I searched for the thickness of a film with (100) faces at which the density of states near the Fermi level of MoP2 (C2/m) comes to 0.442 states/eV per atom, with a tolerance of 0.020 states/eV per atom, running PBEsol in VASP 6.6.1. For this I'm restricted to runs at 3.7, 7.4, 11.1 and 14.7 Å.

First I tried 3.7 Å. That gives 0.635 states/eV per atom. With the first run placed at one end of the range of settings and its result too high, all remaining candidates lie on a single side. Among them, 7.4 Å comes next, and it gives 0.447 states/eV per atom. That falls inside the tolerance, and the search took two runs in total.